Suppose we want a crystal with an effective hole mass of 1.7 mₑ, give or take 0.1 mₑ, among 11 crystals of space group I-42m. We calculate the effective hole mass of the candidates one by one with LDA, using GPAW 26.7.0.

For each candidate, the band gap is known from previous calculations. These values are collected here.

```
candidate   band gap (eV)
AlGa6InAs8          0.538
Li2ZnSnS4           1.714
Zn2SiO4             2.755
Rb2AlInSe4          2.117
Mg2AlCuSe4          1.459
AlGa3P4             1.468
MgCu2SiS4           1.741
GaCu2BS4            0.652
Al3InP4             1.525
Al4GeSb2Se          0.689
Ga3AlAs4            0.819
```

Earlier results for crystals of space group I-42m show that those with a larger band gap mostly have a larger effective hole mass. We used this to guide our choice of candidates. We begin the search with MgCu2SiS4 and obtain an effective hole mass of 0.6 mₑ. That lies below the target, so we move to Zn2SiO4, which has a larger band gap of 2.755 eV. The calculation gives 1.7 mₑ. So this is the crystal that was sought, and the search ends at this point.